Goal: a minimum direct gap of 2.566 eV for GeO2 (rutile), within 0.040 eV, by choice of thickness of a film with (100) faces. The runs are done with PBE in GPAW. The choice of settings is limited to 4.5, 6.7, 9 and 11.2 Å.

At 6.7 Å, the first calculation yields 2.180 eV. This is too low, and one run does not show which way to go. A second run at 11.2 Å gives 1.764 eV. The wrong direction was taken. On the other side, at 4.5 Å, the result is 2.593 eV. The deviation from the target of 2.566 eV is within the tolerance, so no further runs are needed.

All runs from this section are collected in the following table in the order they were carried out.

| thickness (Å) | minimum direct gap (eV) |
|---|---|
| 6.7 | 2.180 |
| 11.2 | 1.764 |
| 4.5 | 2.593 |